# Setting the uniaxial stress of SrCuSb (P6_3/mmc) by variation of strain along [0001] under uniaxial stress

Calculations (PET-MAD-S 1.6, UPET) are used to find at which strain along [0001] under uniaxial stress the uniaxial stress of SrCuSb (P6_3/mmc) equals −0.57 GPa, to within 0.10 GPa. Calculations can be carried out at -2, -1, +1 and +2 % and at no other settings.

The first run is made at +1 %. Result: 0.58 GPa. Because more stretching needs more tensile stress, and the value obtained so far is too high, the search was moved to −2 %. This run gave −1.20 GPa.

The linear estimate is about −0.9 %. Nearest setting: −1 %. Result: −0.61 GPa. The result lies within the tolerance of the target, so the search was ended after three runs.